We are looking for a crystal among 13 crystals that contain lithium whose effective hole mass is 1.72 mₑ, give or take 0.05 mₑ. Each candidate is calculated separately with r2SCAN+D3(BJ) in GPAW. For each candidate, the band gap is known from previous calculations:

```
candidate	band gap (eV)
Li2Se (antifluorite)	3.5
Li3N (P6/mmm)	1.5
Li2S (antifluorite)	3.9
Li4AlGa3C4 (P-43m)	1.5
BaLi2S2 (P-3m1)	3.1
LiAlO2 (R-3m)	7.5
Li2O (antifluorite)	5.8
Li3P (P6/mmm)	1.3
LiZnAs (half-Heusler)	1.3
Li4Al3GaC4 (P-43m)	1.4
Li9PN2 (R-3m)	1.3
LiZnP (half-Heusler)	1.5
Li2Te (antifluorite)	2.9
```

Earlier results for crystals that contain lithium show that those with a larger band gap mostly have a larger effective hole mass. We use this to guide the choice. We start with Li3N, which gives 1.34 mₑ. The value is below the target, so we go to a larger band gap. BaLi2S2, with 3.1 eV, gives 0.69 mₑ. The result for BaLi2S2 breaks the rule of thumb, a reminder that the band gap is not the only factor. The search continues. Since the result is too low, the next candidate should have a larger band gap. We take LiAlO2 (7.5 eV) and get 1.75 mₑ. This crystal meets the target of 1.72 mₑ within the tolerance, so we stop after three runs.